At what pressure does the volume per atom of SnC (P6_3mc) reach 14.82 Å³, to within 0.08 Å³? In this example we answer that question with PET-OMat-S calculations in UPET 0.3.1. Only the following settings are available for the runs: 0, 4, 8, 12 and 16 GPa.

A first run at 0 GPa returns 16.40 Å³. With the value currently too high, we can use the fact that pressure lowers the volume per atom. This points us to 4 GPa, which gives 15.91 Å³. The last two runs define a straight line, which crosses the target near 12.9 GPa. The closest setting on offer is 12 GPa. It gives 15.12 Å³. Using a linear estimate based on the last two runs, the target should lie at about 15.0 GPa. We try 16 GPa, the nearest available setting, which gives 14.80 Å³. That is close enough to the target of 14.82 Å³, and we can stop.